Using MACE-MPA-0 in MACE 0.3.16, we look for the strain along [100] under uniaxial stress at which the mean nearest-neighbour distance of Sc2HfO5 (Cmc2_1) equals 2.0336 Å to within 0.0007 Å. Keep in mind that calculations are available only at -3.6, -2.4, -1.2 and 0 %, so the answer has to be one of these settings.

A first run at 0 % gives 2.0478 Å. So far the result is too high. Recall that stretching a crystal usually moves its atoms apart. Following that, we try -1.2 % next and obtain 2.0427 Å. Fitting a straight line to the last two results suggests -3.3 %. Rounding to the nearest available setting, we run -3.6 % and get 2.0338 Å. The result lies within the tolerance, and we are done.